**Finding the right formation energy among crystals that contain indium**

The task: among 9 crystals that contain indium, find one whose formation energy is −0.457 eV/atom, within 0.080 eV/atom. We run r2SCAN in VASP 6.6.1 for one crystal at a time.

From earlier calculations, each candidate has a known mean nearest-neighbour distance. The table collects them.

| candidate | structure | mean nearest-neighbour distance (Å) |
|---|---|---|
| GaIn4Sb3As2 | Cm | 2.654 |
| In2CdTe4 | P1 | 2.802 |
| AlIn2SbP2 | P-3m1 | 2.715 |
| KIn2MoF6 | Fm-3m | 2.322 |
| Sc2GaIn2N5 | R-3m | 2.248 |
| AlInAs2 | Cm | 2.498 |
| ScInO3 | R3c | 2.083 |
| ScAlIn2N4 | P2/m | 2.192 |
| In2O3 | C2/m | 2.090 |

Among crystals that contain indium, a larger mean nearest-neighbour distance mostly goes with a higher formation energy, according to earlier results. That helps us pick the next candidate.

We start with ScInO3. The result is −2.838 eV/atom. That is too low. So next we pick a crystal with a larger mean nearest-neighbour distance: AlIn2SbP2, at 2.715 Å. It gives −0.124 eV/atom. Using a straight line through the last two results, we aim for a mean nearest-neighbour distance near 2.637 Å. The best match left is GaIn4Sb3As2, at 2.654 Å. It gives −0.274 eV/atom. Draw a straight line through the last two results. It reaches the target near a mean nearest-neighbour distance of 2.580 Å. The closest remaining candidate is AlInAs2 (2.498 Å), and it gives −0.492 eV/atom. That is close enough to −0.457 eV/atom. This crystal is the one we wanted.